Task: tune the pressure until SiC (R3m) has a lattice parameter a of 3.0750 Å, within 0.0030 Å. All runs are PBE in VASP. The available settings are limited to 0, 4, 8 and 16 GPa, and the answer must be sought among these.

First run at 16 GPa: 3.0279 Å. 4 GPa is the next setting to try, since the current value is too low and pressure usually shortens the lattice parameters. It comes out at 3.0766 Å. That matches 3.0750 Å within the tolerance. Search finished. For the record, interpolation between runs puts exactly 3.0750 Å at about 4.39 GPa.